We look for the biaxial strain in the (001) plane at which the density of YNi2B2C (I4/mmm) equals 6.500 g/cm³, allowing a tolerance of 0.010 g/cm³. The answer comes from calculations with PBEsol in VASP. Calculations are available only at the following settings: -3, -2, -1 and 0 %.

At 0 %, the starting point, the result is 6.290 g/cm³. The value so far is too low. Since stretching a crystal usually lowers its density, the next setting to try is -1 %, which gives 6.351 g/cm³.

Drawing a straight line through the last two points gives about -3.4 % for the target. The nearest setting we can use is -3 %. It gives 6.501 g/cm³. Since this lies within the tolerance, the search is finished.